### Searching crystals of space group Imm2 for a given volume per atom

We search 12 crystals of space group Imm2 for a volume per atom of 29.456 Å³, allowing 0.800 Å³. The candidates are calculated one after another with PBE, using VASP.

Below, each candidate is listed with its mean atomic mass, which is known beforehand.

```json
[
  {"candidate": "GaIn2SbAs2", "mean atomic mass (u)": 95},
  {"candidate": "Co2IrW2B5", "mean atomic mass (u)": 73},
  {"candidate": "AlB2N3", "mean atomic mass (u)": 15},
  {"candidate": "V3Cr6Co3C2", "mean atomic mass (u)": 48},
  {"candidate": "Mg3Zn5O8", "mean atomic mass (u)": 33},
  {"candidate": "Al2In3Sb5", "mean atomic mass (u)": 101},
  {"candidate": "Na2Bi2SeO3", "mean atomic mass (u)": 74},
  {"candidate": "AlGa4PN4", "mean atomic mass (u)": 39},
  {"candidate": "Zn2CdSe3", "mean atomic mass (u)": 80},
  {"candidate": "DyV2Fe5Co5", "mean atomic mass (u)": 64},
  {"candidate": "HfTa2Nb2C5", "mean atomic mass (u)": 79},
  {"candidate": "Ga2InAsP2", "mean atomic mass (u)": 65}
]
```

The choice is guided by earlier results for crystals of space group Imm2, in which a higher mean atomic mass mostly comes with a larger volume per atom. Our first choice is Zn2CdSe3, and its volume per atom is 25.505 Å³. The value falls short of the target, which points to a crystal with a higher mean atomic mass. GaIn2SbAs2 has 95 u, and its calculation gives 29.784 Å³. This meets the target: GaIn2SbAs2 gives 29.784 Å³, close enough to 29.456 Å³.